For Sb2O5 (Cmcm), the share of Sb replaced by Nb giving a lattice parameter c of 10.343 Å within 0.030 Å is located by calculations with PBEsol in VASP 6.6.1. Calculations are available only at the following settings: 0, 25, 50, 75 and 100 %.

The search starts at 75 %, with a result of 10.171 Å.

The value is too low. One run does not indicate the direction, so a second run follows at 100 %, giving 10.348 Å.

This is within the tolerance, and the search was stopped after two runs.

An interpolation between runs places exactly 10.343 Å at about 99.3 %.